At what biaxial strain in the (0001) plane does NiCu3Pt (R3m) attain a density of 12.016 g/cm³, to within 0.020 g/cm³? Calculations with EAM in LAMMPS are used to answer this. Within this study, a crystal can be evaluated at 0, +1, +2 and +3 % only.

At 0 %, the initial calculation yields 12.165 g/cm³.

So far the value is too high. It is known that stretching a crystal usually lowers its density. The search therefore moves to +1 %, and the result is 12.015 g/cm³.

This value satisfies the tolerance, and the search therefore ends.

Interpolated between the runs, the setting that gives exactly 12.016 g/cm³ lies near +0.99 %.